Calculations with CP2K at the PBE level are employed to determine the pressure at which the volume per atom of Mo (bcc) equals 14.967 Å³ within 0.040 Å³. It should be kept in mind that the available settings are limited to 0, 5, 10 and 15 GPa.

A calculation at 0 GPa provides the starting value of 15.762 Å³. The result so far was too high, and since pressure lowers the volume per atom, the next run used 5 GPa, which gave 15.477 Å³. On a linear estimate the target lies at about 13.9 GPa, and at 15 GPa, the nearest setting available, one obtains 14.981 Å³. Since this meets the target of 14.967 Å³ within the tolerance, the search ended here, having required three runs in all.